Finding the share of Au replaced by Co that gives Au (fcc) the wanted density

Question: which share of Au replaced by Co brings the density of Au (fcc) to 18.03 g/cm³, within 0.50 g/cm³? We use PBE calculations in the unnamed code to find out. Only the settings 0, 25, 50, 75 and 100 % can be used for the runs.

At 25 %, the first run gives 16.19 g/cm³. The result is below the target. To find the direction, we run at 75 %. This gives 12.19 g/cm³.

From the last two runs, a straight line points to about 2 %. We use 0 %, the nearest available setting. The result is 18.17 g/cm³. This lies within the tolerance. The search took three runs.